Goal: which of 16 crystals that contain zirconium has a shear modulus of 49 GPa, within 3 GPa? Shear modulus calculated one candidate at a time, with PET-MAD-S 1.6 in UPET. Earlier calculations give the formation energy of each candidate. They are listed below.

```
candidate,structure,formation energy (eV/atom)
Zr4Ti2NbMoSi8,Cm,-0.7791
ZrTa2Au,Ama2,-0.1293
Zr2Hf3N5,C2/m,-1.9472
Zr2Ti3N5,C2/m,-1.9276
Zr4AlSiN2,P-6m2,-1.2420
ZrHf2N4,spinel,-1.9181
ZrTi3Si3Ge,Pm,-0.7847
ZrTiSi2Ge2,C2,-0.4506
ZrTi2Ta2N5,R3m,-1.5811
ZrHf2Nb2N5,I4mm,-1.6352
ZrWS4,Pc,-1.0097
LaZr3Si4,Pm,-0.8284
Zr2Nb3C2N3,I4mm,-1.2203
Zr2RuB,P6_3/mmc,-0.2972
ZrSi5Ge4C2,Pm,0.1450
SrZrAs2,R-3m,-1.3906
```

Among crystals that contain zirconium, earlier results link a higher formation energy to a lower shear modulus in most cases. The choice follows this.

Began with Zr2Ti3N5, which gives 142 GPa. The value is too high. With a higher formation energy of -0.1293 eV/atom, ZrTa2Au is next and gives 53 GPa. Linear estimate: formation energy near -0.0485 eV/atom. Nearest remaining candidate is ZrSi5Ge4C2, at 0.1450 eV/atom. Got 46 GPa. This is the crystal we were looking for. The search ends.